This section looks for the shear strain between [0001] and [1-100] that gives Os (hcp) a mean nearest-neighbour distance of 2.6578 Å, allowing a tolerance of 0.0010 Å. The calculations were carried out with r2SCAN in the unnamed code. It should be said that runs could only be carried out at 0, +0.75, +1.5 and +2.25 %, and no intermediate settings were considered.

At 0 %, the first calculation gives 2.6762 Å. The first run used the setting at one end of the available range, and the value it gave was too high. This meant that only the settings on one side of it were left to try, so the next run used +1.5 %, which gave 2.6575 Å.

This lies close enough to the target of 2.6578 Å, and the search was therefore stopped after two runs. If the runs are interpolated, a value of exactly 2.6578 Å would occur at roughly +1.476 %.